### The hunt for a set effective hole mass among crystals of space group Cm

There are 8 crystals of space group Cm to choose from, and the target is an effective hole mass of 0.27 mₑ, within 0.01 mₑ. Each candidate gets its own HSE06 calculation in the unnamed code.

The table below lists the minimum direct gap of each candidate, taken from earlier calculations.

| candidate | minimum direct gap (eV) |
|---|---|
| ZnAu2SnSe3S | 0.50 |
| Al2B4Sb2As3P | 1.28 |
| CdCu2SnSe3S | 0.82 |
| Zn3HgSe4 | 1.46 |
| Al5Ga3As4P4 | 1.09 |
| Cu2HgSiTeSeS2 | 1.28 |
| ZnAg2SnSe3S | 0.81 |
| Al5Ga3Sb4As4 | 0.72 |

Guided by earlier results for crystals of space group Cm, the search relies on the finding that those with a larger minimum direct gap mostly show a larger effective hole mass.

First up is Zn3HgSe4, with a result of 0.31 mₑ. Above the target, then. Next in line is Al2B4Sb2As3P, chosen for its smaller minimum direct gap of 1.28 eV, and it gives 0.27 mₑ. This is the crystal the search was looking for, found after two runs.